The goal is a crystal with an ionisation energy of 7.71 eV, within 0.10 eV, from among 17 films that contain germanium. Each candidate is computed separately using HSE06 in VASP 6.6.1. Relaxation of the structures was done separately, with PBEsol, before the present calculations. The table lists the band gap of each candidate, taken from earlier calculations.

```
candidate,crystal structure,film,band gap (eV)
SiGe3Sn2(010),Cm,"8.4 Å, H-capped",1.7
Sc2Ge2Te3Se2(010),Cm,5.7 Å,1.9
Si3Ge2Sn(11-20),P3m1,"8.1 Å, H-capped",1.8
Ge4Br(0001),–,"13 Å, H-capped, Br at the surface",0.8
SiGe(010),Imm2,"6.5 Å, H-capped",1.5
Ge2SnTe2Se(11-20),P3m1,8.3 Å,1.0
Mg3Ge2O5(001),–,"10 Å, Ge at the surface",2.7
Cu2GeS3(010),Cc,16.7 Å,1.4
Ag2GeS3(010),Cmc2_1,10.4 Å,2.0
SiGeO4(001),P-42_1m,11.2 Å,2.8
Sc2GeTe4(100),I-4m2,11.7 Å,1.1
Ge15As2N18(0001),–,"8 Å, As at the surface",2.0
Ge2TeS(010),Cm,11.9 Å,1.1
GePbSeS(100),Pmn2_1,8.0 Å,1.4
Mg4SiGe(11-20),R-3m,11.2 Å,0.6
MgGeO3(100),C2/m,6.2 Å,5.4
Ge2SnSe3(11-20),P3m1,8.0 Å,1.1
```

In earlier results for films that contain germanium, the band gap and the ionisation energy mostly rise together: a larger band gap comes with a higher ionisation energy. The search uses this.

MgGeO3(100) is calculated first and gives an ionisation energy of 9.20 eV. This is too high, so a crystal with a smaller band gap is next: Mg3Ge2O5(001), with 2.7 eV. It gives 5.60 eV. Since the value is too low, the search moves to a larger band gap. SiGeO4(001), with 2.8 eV, gives 7.73 eV. This crystal is the one sought, and the search ends.